Target: a longitudinal speed of sound of 6.5 km/s, within 0.1 km/s, among 11 crystals that contain phosphorus. Calculations are PBEsol in VASP 6.6.1, one candidate per run. Known beforehand for all candidates: the mean atomic mass, as follows.

| candidate | mean atomic mass (u) |
|---|---|
| CaPd2P2 (Fmmm) | 63.0 |
| TaVMoP3 (P3m1) | 70.1 |
| AlGa2As2P (Cm) | 57.9 |
| Al4As3P (Pm) | 45.5 |
| B3AsPN (P3m1) | 25.4 |
| In2AsP (Pmn2_1) | 83.9 |
| CsMg4P3 (P4/mmm) | 40.4 |
| NaLi2P (Heusler) | 17.0 |
| GaIn2As2P (Cm) | 80.0 |
| Sr2AuP (Heusler) | 100.8 |
| Ba3PN (Pm-3m) | 91.4 |

I go by a trend among crystals that contain phosphorus: a higher mean atomic mass usually comes with a lower longitudinal speed of sound.

1. First run: CsMg4P3, with a longitudinal speed of sound of 4.7 km/s.
2. That falls short, so I went to a lower mean atomic mass with NaLi2P (17.0 u): 6.5 km/s.

Close enough to 6.5 km/s. This is the one.